Finding the biaxial strain in the (001) plane that gives LaMgNi4 (F-43m) a prescribed density

The question to be answered is at which biaxial strain in the (001) plane the density of LaMgNi4 (F-43m) reaches 7.29 g/cm³, within 0.02 g/cm³. It is answered by calculations with r2SCAN in VASP. Only a limited set of settings is available for the calculations, namely -3, -1.5, 0, +1.5 and +3 %.

The search is begun at 0 %, where 7.47 g/cm³ is found. It is known that stretching a crystal usually lowers its density. With the current value too high, the setting is therefore moved to +1.5 %, and 7.38 g/cm³ is obtained. If the last two points are joined by a straight line, the target is met at roughly +3.0 %. At +3 %, the nearest setting that can be used, the result is 7.28 g/cm³. The required value, 7.29 g/cm³, is reproduced within the tolerance, and the search is concluded.